Search for a target band gap among crystals of three elements

Among 15 crystals of three elements, one with a band gap of 3.19 eV within 0.20 eV is sought. Each candidate is calculated separately using LAK in VASP 6.6.1. Before the calculations, the structures were relaxed using PBEsol.

Each candidate is listed below with its known mean atomic mass.

\begin{tabular}{lrr}
\hline
candidate & structure & mean atomic mass (u) \\
\hline
YOF & R-3m & 41 \\
SnSiO4 & Cmmm & 35 \\
CdSnSe2 & P-4m2 & 97 \\
Pb2SeS & P4mm & 131 \\
Hf2Ga3Au3 & Amm2 & 145 \\
HfCo2Si & P4/mmm & 81 \\
AlIn4Sb5 & Cm & 110 \\
KLaO2 & R-3m & 53 \\
ZrSiO4 & P2 & 31 \\
TaNbAs2 & Imm2 & 106 \\
ScAl2F9 & P4/mmm & 22 \\
WMoO5 & Fmm2 & 51 \\
Tl2CO & P3m1 & 109 \\
LiAlO2 & P4\_12\_12 & 16 \\
Hf3GeO8 & Cmmm & 61 \\
\hline
\end{tabular}

For crystals of three elements, earlier results indicate that the band gap is mostly smaller when the mean atomic mass is higher. This rule guided the next choice.

1. ZrSiO4 is calculated first. Its band gap is 5.06 eV.
2. The value is above the target, and Hf3GeO8, with a higher mean atomic mass of 61 u, is tried next. It gives 3.27 eV.

This is the crystal being searched for, and the search ends after two runs.